# How the share of C replaced by Ge sets the lattice parameter a of C (diamond)

The task: find the share of C replaced by Ge at which C (diamond) has a lattice parameter a of 3.5570 Å, give or take 0.1000 Å. Calculations with PBE, run in Quantum ESPRESSO, will answer it. For this question, the allowed settings are 0, 37.5, 50, 87.5 and 100 %. A run at any other setting is not possible.

To begin, a run at 50 % yields 4.6045 Å. This value is above the target, and one point alone does not show the direction to move. A second run at 37.5 % gives 4.3590 Å. Right direction, not far enough. So the next setting is 0 %, and the result is 3.5705 Å. We are now within the tolerance, which ends the search after three runs.